**Determination of the biaxial strain in the (0001) plane at which ScInN2 (P3m1) attains a prescribed electronic permittivity**

It is asked at which biaxial strain in the (0001) plane the electronic permittivity of ScInN2 (P3m1) reaches 7.095, within 0.010. The question is answered by calculations with PBEsol in VASP 6.6.1. The settings open to calculation are restricted to -1.5, -0.75, 0, +0.75 and +1.5 %.

The starting point is 0 %, for which 6.943 is found.

This falls short of the target, but one run alone does not reveal how the value responds to the setting. A second run at +1.5 % gives 7.101. This value lies within the tolerance of the target, so the search is concluded after two runs.